The aim was to find the pressure at which ZnCd2Sn3O6 (P4mm) attained a mean nearest-neighbour distance of 2.1731 Å within 0.0010 Å. Calculations were performed with rev-vdW-DF2 in VASP. Only the settings 0, 2, 4 and 6 GPa were available for the calculations.

The first run, at 0 GPa, gave 2.1902 Å. Because pressure usually brings the atoms closer together and the last result was too high, the search proceeded to 2 GPa. This run gave 2.1827 Å.

Drawing a straight line through the last two points gave an estimate of about 4.6 GPa. The nearest available setting was 4 GPa, which gave 2.1763 Å. The last step went in the right direction but not far enough, so the next run was made further on, at 6 GPa. It gave 2.1703 Å. Between 4 GPa and 6 GPa, two adjacent settings, the result crossed the target of 2.1731 Å without either value falling within the tolerance. The nearest result, 2.1703 Å, was obtained with 6 GPa. By linear interpolation, the target corresponded to about 5.1 GPa.